### Finding the pressure at which HSeC2 (C2/c) attains a target minimum direct gap

This section determines the pressure at which HSeC2 (C2/c) has a minimum direct gap of 1.001 eV, to within 0.020 eV, using r2SCAN+D4 calculations in the unnamed code. I could run the calculations only at the following settings: 0, 2, 4, 6 and 8 GPa.

I began at 0 GPa, which gave 1.135 eV.
Since the first result, taken at the outermost setting, was too high, only one direction was left to explore. The next run used 4 GPa and returned 0.870 eV.
According to a linear estimate, the target lies at about 2.0 GPa. The run at 2 GPa, as close to this as the settings allow, gave 1.001 eV.
This falls within the tolerance, and the search was complete.